# The formation energy across crystals that contain vanadium and the search for a desired value

To identify, among 12 crystals that contain vanadium, a crystal with a formation energy of -0.8910 eV/atom to within 0.0800 eV/atom, PBE calculations in VASP 6.6.1 are carried out for one candidate after another.

Previous calculations provide the volume per atom for all of the candidates. These values are given below.

| candidate | structure | volume per atom (Å³) |
|---|---|---|
| Ta4NbVC2N4 | P3m1 | 10.80 |
| Ti6V2C5 | R-3m | 12.01 |
| HoSc3V4Si4 | Pm | 17.16 |
| V3Rh4Ge6 | I4/mmm | 15.59 |
| Nb3VCN3 | Pmm2 | 10.47 |
| VFe2Rh | R-3m | 12.11 |
| Ba2LiV2Ge | Fddd | 28.50 |
| Hf3VCN3 | Amm2 | 11.25 |
| NbVSiGe | Pmmm | 15.22 |
| VMn2AlO6 | R3 | 9.99 |
| VBO3 | R-3c | 9.12 |
| V2OsP2 | Pnnm | 13.14 |

The choice is guided by earlier results for crystals that contain vanadium, in which the formation energy is mostly higher where the volume per atom is larger. First in line is NbVSiGe, with a calculated formation energy of -0.1860 eV/atom. This is too high, so a crystal with a smaller volume per atom is taken next: Ta4NbVC2N4, whose volume per atom is 10.80 Å³. It gives -0.8475 eV/atom. The target of -0.8910 eV/atom is matched to within the tolerance, and the search among the crystals stops here.